A crystal with the wanted band gap among crystals that contain molybdenum

We search 9 crystals that contain molybdenum for one with a band gap of 1.81 eV, give or take 0.01 eV, running PBE0@PBE in GPAW 26.7.0 for one candidate at a time. Before these calculations, another method, PBE+D3(BJ), relaxes the crystal structures. Each candidate comes with a known mean atomic mass, as follows:

```
candidate   structure  mean atomic mass (u)
WMoS4           P-3m1                  68.0
WMo2S6           P3m1                  63.1
MoTeSe          P-3m1                 100.8
WMoS4           P-6m2                  68.0
WMoSe2S2           Pm                  83.6
Mo2SeS3        P2_1/m                  61.2
Mo4Se3S5           Pm                  65.1
W3MoTe4Se4       Pmm2                 122.8
MoSeS             R3m                  69.0
```

Earlier results for crystals that contain molybdenum show that those with a higher mean atomic mass mostly have a smaller band gap. This guides the choice of candidates.

We start with W3MoTe4Se4 and get 1.73 eV. The result lies below the target. Next is MoTeSe, whose mean atomic mass is lower (100.8 u), and it yields 1.39 eV. Against expectation, MoTeSe takes us further from the target. Clearly the mean atomic mass is not the only factor. We carry on. We need a higher value and turn to Mo2SeS3, with a lower mean atomic mass of 61.2 u. It returns 1.85 eV. From the last two results, a straight line places the target at a mean atomic mass of about 64.6 u. Mo4Se3S5, with 65.1 u, lies closest and yields 1.81 eV. That settles it. This crystal is the one sought, found after four runs.